Among 12 crystals that contain tantalum, one is sought whose mean nearest-neighbour distance lies within 0.030 Å of 2.734 Å. Candidates are calculated one after the other, using r2SCAN in VASP 6.6.1.

The table below gives the known mean atomic mass of every candidate.

```
candidate   structure  mean atomic mass (u)
TaNb5O15           P1                  42.2
Ta2CN            P3m1                  97.0
TaW              P3m1                 182.4
TaV2N3          P-6m2                  54.1
ScTaGa2Ag2     Pmc2_1                  96.8
TaNbS5           Immm                  62.0
TaC             P-62m                  96.5
LuScTaNbO8         P2                  51.8
Ta2S5            Pbam                  74.6
TaNbCo3Ru3       P4mm                  94.2
Ba2TaAlO6       Fm-3m                  57.9
TaSi5C6          P3m1                  32.8
```

The choice is guided by earlier results for crystals that contain tantalum. In these, a higher mean atomic mass mostly comes with a larger mean nearest-neighbour distance.

1. Starting with LuScTaNbO8 gives 1.958 Å.
2. The value falls short. Moving to a higher mean atomic mass, the next candidate is TaW (182.4 u). It gives 2.743 Å.

This crystal is the one sought. The search ends.